Goal: the share of Pb replaced by Ge that brings the lattice parameter a of PbO2 (Pa-3) to 5.313 Å, within 0.007 Å. Each run is a calculation with PBEsol in the unnamed plane-wave code. The calculations can be set up at 0, 6.25, 12.5 and 25 %, and at no other settings.

Starting at 25 %, the calculation gives 5.212 Å. The starting point was the extreme setting, and the value it produced was too low. Because no setting lies further out, the remaining candidates are all on one side. Running 6.25 % gives 5.330 Å.

The results at 6.25 % and 25 % bracket the target. A run at 12.5 %, between the two, gives 5.297 Å. No setting reaches the target of 5.313 Å within the tolerance. The neighbouring settings 6.25 % and 12.5 % give results on either side of it, but neither is close enough. The closest is 12.5 %, with 5.297 Å. A straight line between the two results reaches the target at about 9.5 %.